Solution: choosing one of the crystals that contain aluminium by its effective electron mass

Question: which of these 12 crystals that contain aluminium reaches an effective electron mass of 0.32 mₑ, within 0.02 mₑ? I answer it by calculating candidates one by one with LDA in GPAW. Before these calculations, I relaxed the crystal structures with r2SCAN.

I start from the minimum direct gaps found in earlier calculations, listed here for each candidate.

```
candidate            minimum direct gap (eV)
Al6AsP5 (C222)                          1.41
AlGa4As5 (R3m)                          0.48
Al2Ga2SbAs2P (Aem2)                     0.69
Al4CO4 (Cmc2_1)                         3.99
Sc2AlIn3N6 (Pm)                         1.70
YAl2GaN4 (Pm)                           2.72
AlIn3AsP3 (P3m1)                        0.41
HfTiAl4O10 (Amm2)                       3.28
Al3InO6 (R3)                            3.75
YAlAs2 (P3m1)                           1.18
Al6AsN5 (P31m)                          2.87
Al3SbAs2 (I-4m2)                        1.04
```

Among crystals that contain aluminium, a larger minimum direct gap has mostly gone with a larger effective electron mass in earlier results, and this guides my choice.

1. The first candidate is Al2Ga2SbAs2P. Its effective electron mass is 0.14 mₑ.
2. Since that falls short, I pick Al3SbAs2, with the larger minimum direct gap of 1.04 eV. Its result is 0.11 mₑ.
3. With Al3SbAs2 I went further from the target, contrary to the rule of thumb. The minimum direct gap alone does not decide the matter, and I go on. To bring the value up I need a larger minimum direct gap, so I calculate Al6AsP5 (1.41 eV) and find 0.31 mₑ.

With this I have found the crystal for the target of 0.32 mₑ after three runs.